I want to find, among 12 crystals of three elements, one with a shear modulus of 112.91 GPa, within 5.00 GPa. I compute the candidates one after another with LDA in the unnamed code.

From earlier calculations I already have the volume per atom for every candidate:

<table>
<tr><th>candidate</th><th>volume per atom (Å³)</th></tr>
<tr><td>FeNiPt2 (P4/mmm)</td><td>12.832</td></tr>
<tr><td>In4SeS5 (C2)</td><td>21.943</td></tr>
<tr><td>Nb2MoN3 (Cmcm)</td><td>10.055</td></tr>
<tr><td>Sc2SeO2 (I-4m2)</td><td>15.405</td></tr>
<tr><td>ScAlO3 (R-3)</td><td>9.720</td></tr>
<tr><td>Ga2BP3 (Cc)</td><td>16.372</td></tr>
<tr><td>YPdSn (half-Heusler)</td><td>22.790</td></tr>
<tr><td>BaSeS (Cc)</td><td>29.104</td></tr>
<tr><td>ZrSi3O8 (Cmmm)</td><td>8.822</td></tr>
<tr><td>TeSO6 (R-3)</td><td>9.271</td></tr>
<tr><td>Sc3InN4 (Pm-3m)</td><td>11.231</td></tr>
<tr><td>Mn3Ge2Pb (P6/mmm)</td><td>15.238</td></tr>
</table>

Among crystals of three elements, a larger volume per atom has mostly gone with a lower shear modulus in earlier results. I let this guide my choice. The first candidate is YPdSn, which gives 30.16 GPa. Too low. The next candidate has a smaller volume per atom: Mn3Ge2Pb (15.238 Å³). The result is 88.98 GPa. A straight line through the last two results puts the target at a volume per atom of about 12.166 Å³. Among the remaining candidates, FeNiPt2 comes nearest (12.832 Å³). It gives 112.38 GPa. This crystal is the one I was looking for, so the search ends here.